Choosing among films that contain phosphorus by their surface energies

Among 11 films that contain phosphorus, we look for one with a surface energy within 0.030 J/m² of 0.581 J/m². Calculations with MACE-MPA-0+D3(BJ) in MACE are run for one candidate at a time. From earlier calculations we know the mean nearest-neighbour distance of each candidate. These values are collected below.

| candidate | crystal structure | film | mean nearest-neighbour distance (Å) |
|---|---|---|---|
| Ga2PN(100) | Pmn2_1 | 5.2 Å | 2.0027 |
| Al2In2PN3(010) | Cm | 7.0 Å | 1.9679 |
| AlP(11-20) | wurtzite | 9.6 Å | 2.3223 |
| Al3PN2(100) | Imm2 | 8.4 Å | 1.9379 |
| Al3In3Sb2AsP3(10-10) | P31m | 18.9 Å | 2.4891 |
| In5SbAs2P2(100) | I-4m2 | 4.3 Å | 2.5757 |
| In3AsP2(11-20) | P3m1 | 4.2 Å | 2.5255 |
| Cd2P3I(001) | C2/c | 14.7 Å | 2.4761 |
| Ga2SbP(100) | Pmn2_1 | 8.3 Å | 2.4184 |
| In3AsPN(010) | Cm | 4.0 Å | 2.2467 |
| GaAlP2(100) | Pmn2_1 | 5.8 Å | 2.3185 |

The choice is guided by earlier results for films that contain phosphorus, in which a larger mean nearest-neighbour distance mostly comes with a lower surface energy. The first candidate is In3AsPN(010), with a surface energy of 0.663 J/m². Since the value is too high, we choose GaAlP2(100), whose mean nearest-neighbour distance is larger, at 2.3185 Å. Its result is 0.966 J/m². With GaAlP2(100), the value moved away from the target instead of towards it. This shows that the mean nearest-neighbour distance does not settle the matter alone, and the search continues. Since the value is too high, we choose In5SbAs2P2(100), whose mean nearest-neighbour distance is larger, at 2.5757 Å. Its result is 0.595 J/m². This crystal meets the target of 0.581 J/m² within the tolerance, so it is the one we wanted.